The task was to set the biaxial strain in the (001) plane so that Ba2TiNbO6 (P4/mmm) had a strain normal to the plane of −0.633 %, within 0.100 %. Calculations with LDA in SIESTA answered it. We could run the calculations at -2, -1, +1 and +2 % and at no other settings.

First we tried +2 %. That gave −1.083 %. The current value was too low. The next step followed from the fact that a crystal that is stretched in a plane usually gets thinner across it. We chose −1 %. It gave 0.616 %. From the last two runs, a straight line gave about +1.2 %. We took +1 %, the closest available. It gave −0.571 %. The result was close enough to the target of −0.633 %. The search ended after three runs.